## A search over the strain along [1-100] under uniaxial stress for a target volume per atom of AuBiAsBr (R3m)

This search targets a volume per atom of 27.065 Å³ (within 0.005 Å³) for AuBiAsBr (R3m) by varying the strain along [1-100] under uniaxial stress. All runs use PBE+D3(BJ) in VASP. Only the settings -1.6, -0.8, 0, +0.8 and +1.6 % could be computed, so the answer has to be chosen from among them.

I start at 0 % and obtain 27.016 Å³. At this point my result was too low. It is known that stretching a crystal usually gives it more volume, so the next setting I chose was +1.6 %, and it yielded 27.074 Å³. Because the target falls between the values at 0 % and +1.6 %, the next run is at +0.8 %. The result is 27.049 Å³. I could not find a setting that reaches 27.065 Å³ within the tolerance. The neighbouring settings +0.8 % and +1.6 % bracket the target, yet both miss it. I report +1.6 % as the closest, at 27.074 Å³, and a straight line between the two results crosses the target at roughly +1.31 %.

The runs are summarized below in the order in which they were made.

\begin{tabular}{lr}
\hline
strain (\%) & volume per atom (Å³) \\
\hline
0 & 27.016 \\
1.6 & 27.074 \\
0.8 & 27.049 \\
\hline
\end{tabular}